Search for the pressure that yields a specified mean nearest-neighbour distance in Hf4CN3 (I4/mmm)

Calculations with PBEsol, performed in VASP, are used to find the pressure that brings the mean nearest-neighbour distance of Hf4CN3 (I4/mmm) to 2.221 Å within 0.002 Å. Only the settings 0, 4, 8, 12 and 16 GPa could be sampled in the runs.

The initial run is performed at 0 GPa and gives 2.247 Å. Because pressure usually brings the atoms closer together, and the current value is too high, the search was moved to 8 GPa. There, 2.229 Å was obtained. The last two runs define a straight line that meets the target near 11.6 GPa. The closest setting that can be used is 12 GPa, which gives 2.220 Å. This is within the tolerance of the target, 2.221 Å, and the search was ended after three runs.